## Screening of crystals that contain silicon by density

Calculations with LDA in CP2K 2026.2 were made, one candidate at a time, to find which of 14 crystals that contain silicon had a density of 3.77 g/cm³ within 0.10 g/cm³.

Known values of the mean atomic mass for the candidates were as follows:

| candidate | structure | mean atomic mass (u) |
|---|---|---|
| SiO2 | I4_1/amd | 20.0 |
| TiNiSi2Ge2 | C2 | 51.3 |
| Si3Sn | Pmn2_1 | 50.7 |
| Si9Ge | I-4 | 32.5 |
| Zr3Si2 | P4/mbm | 66.0 |
| Ni3Si5As | P3m1 | 43.5 |
| ZrSiGe | F222 | 64.0 |
| V5SiB2 | I4/mcm | 38.1 |
| ZrSi2Ge2C | Imm2 | 50.8 |
| Si4Ge7Sn | Cm | 61.6 |
| Si3N4 | P6_3/m | 20.0 |
| Si8Ge5C | R3m | 42.8 |
| Si2C3 | I-4m2 | 18.4 |
| Ni3Si2Ge | Pm | 50.8 |

Among crystals that contain silicon, earlier results had shown that the density was mostly higher where the mean atomic mass was higher. The candidates were picked with this in mind. ZrSi2Ge2C came first and gave a density of 4.53 g/cm³. Since the value exceeded the target, Si8Ge5C, with its lower mean atomic mass of 42.8 u, was taken next, giving 3.76 g/cm³. This was the crystal that was sought, and the search stopped after two runs.